The density of states near the Fermi level of Hf4CN (Cmmm) was to be brought to 0.84 states/eV per atom, within 0.02 states/eV per atom, by choice of the thickness of a film with (010) faces. The runs used PBE in VASP. No runs were possible between or beyond the listed settings, which were 3.8, 7.6, 11.4 and 15.2 Å.

The search began at 11.4 Å, which gave 0.75 states/eV per atom. The result fell short of the target, but a single run gave no direction. A second run at 15.2 Å gave 0.63 states/eV per atom. The last step had gone the wrong way, so the next run was made on the other side, at 7.6 Å. It gave 0.84 states/eV per atom. The result fell within the tolerance, and no further runs were needed.